For LaZn2 (P6/mmm), I searched for the pressure that sets its mean nearest-neighbour distance to 2.803 Å, within 0.002 Å, using PBEsol in the unnamed plane-wave code. The settings available to me were limited to 0, 1, 2, 3 and 4 GPa.

The first calculation, at 0 GPa, comes out at 2.834 Å. So far the value was too high. It is well established that pressure usually brings the atoms closer together, so the next setting to try was 1 GPa, and it gave 2.823 Å.

The linear estimate from the last two runs is about 2.8 GPa. The nearest setting I can use is 3 GPa, which gives 2.804 Å. That result lies within the tolerance, so three runs were all it took.